The volume per atom of FePt (P4/mmm) as a function of biaxial strain in the (001) plane

At which biaxial strain in the (001) plane does the volume per atom of FePt (P4/mmm) reach 14.109 Å³, within 0.020 Å³? We answer this with PBE calculations in VASP 6.6.1. Only the settings -1.6, -0.8, 0, +0.8 and +1.6 % are available for runs.

The first run, at 0 %, gives 13.986 Å³.

So far the result is too low. We know that stretching a crystal usually gives it more volume. This points to +0.8 % as the next setting, which gives 14.098 Å³. The value is close enough to the target, so the search ends after two runs.